The change in volume per atom of tellurium-doped crystals: looking for a match

We search 13 tellurium-doped crystals for a change in volume per atom of 4.22 %, allowing 0.20 % either way. One candidate at a time, the change in volume per atom is calculated with CHGNet 0.3.0 in the chgnet package. Earlier calculations provide the distance to the site's neighbours of every candidate, as listed here.

| candidate | crystal structure | defect | mean distance to neighbours (Å) |
|---|---|---|---|
| MnZn5Se6 | Pmm2 | Te-doped, cell of 24 atoms | 2.7004 |
| ZnO | zinc blende | Te-doped, cell of 32 atoms | 2.5024 |
| Al5Sb2As2P | Cm | Te-doped, cell of 30 atoms | 2.7634 |
| AlGa2As3 | Cmc2_1 | Te-doped, cell of 24 atoms | 2.7376 |
| Mg3BN3 | P6_3/mmc | Te-doped, cell of 42 atoms | 2.6353 |
| MgAuSb | I-4m2 | Te-doped, −2% biaxial strain in the (001) plane, cell of 24 atoms | 2.8881 |
| AlIn3As4 | P-43m | Te-doped, cell of 32 atoms | 2.9245 |
| Mn2P | P-62m | Te-doped, cell of 27 atoms | 2.6478 |
| BP | wurtzite | Te-doped, cell of 36 atoms | 2.2298 |
| In4SbAs3 | P-43m | Te-doped, cell of 32 atoms | 2.9367 |
| Al4As3P | Amm2 | Te-doped, cell of 64 atoms | 2.7381 |
| Al3Sb2As | P3m1 | Te-doped, cell of 36 atoms | 2.7834 |
| Na4AgCl5 | Immm | Te-doped, cell of 30 atoms | 2.9666 |

For tellurium-doped crystals, earlier results point to an opposite trend: a larger distance to the site's neighbours mostly means a smaller change in volume per atom. That trend guides our choice.

Our first calculation is for Te-doped ZnO, with a result of 5.44 %.

The value lies above the target, so we turn to Te-doped Mn2P, whose distance to the site's neighbours of 2.6478 Å is larger. It comes out at 3.96 %.

A linear estimate from the last two results suggests a distance to the site's neighbours of roughly 2.6223 Å. Te-doped Mg3BN3, with 2.6353 Å, is the nearest candidate left, and its result is 4.24 %.

This is the crystal that meets the target, found after three runs.